Selecting a crystal by work function from among films with (101) faces that contain molybdenum

Target: a work function of 4.106 eV, within 0.050 eV, among 14 films with (101) faces that contain molybdenum. Candidates are calculated sequentially with PBEsol in the unnamed code. Each candidate's mean nearest-neighbour distance has already been calculated. The values are summarised in the table below.

```
candidate       crystal structure                    film  mean nearest-neighbour distance (Å)
Ta5W4Mo(101)               P4/mmm                  12.6 Å                               2.6966
CoIrMo2(101)                    –  8 Å, Ir at the surface                               2.5681
TiNb2Mo3(101)              P4/mmm                  12.0 Å                               2.6530
WMo8(101)                  I4/mmm                   8.9 Å                               2.6060
CoNiMo2(101)                    –  8 Å, Ni at the surface                               2.5302
Ti2MoGe2(101)              P4/mbm                  12.3 Å                               2.5194
TiTa4Mo5(101)              P4/mmm                   9.4 Å                               2.6241
CoRhMo2(101)                    –  8 Å, Rh at the surface                               2.5551
W4Mo3(101)                 I4/mmm                   9.3 Å                               2.6175
TaMoN(101)                 P4/nmm                  11.4 Å                               2.1251
CoMo(101)                  P4/mmm                  17.0 Å                               2.5442
VMo4Si2Ge(101)             I4/mcm                   8.6 Å                               2.5108
Ni4Mo(101)                   I4/m                   6.0 Å                               2.4044
Ta3WMo2(101)               P4/mmm                   6.1 Å                               2.6334
```

The search draws on a trend seen in earlier results for films with (101) faces that contain molybdenum, where a larger mean nearest-neighbour distance mostly comes with a smaller work function. We begin with Ta3WMo2(101), which gives 3.944 eV. Too low. The next choice is CoIrMo2(101), whose mean nearest-neighbour distance of 2.5681 Å is smaller, and it yields 5.318 eV. From the last two results, a linear estimate places the target at about 2.6257 Å in mean nearest-neighbour distance. Among those left, TiTa4Mo5(101) is nearest, with 2.6241 Å, and returns 3.996 eV. The last two results, joined by a straight line, indicate a mean nearest-neighbour distance of around 2.6194 Å. The closest candidate still available is W4Mo3(101) (2.6175 Å). Its result is 4.076 eV. This crystal meets the target of 4.106 eV, which concludes the search after four runs.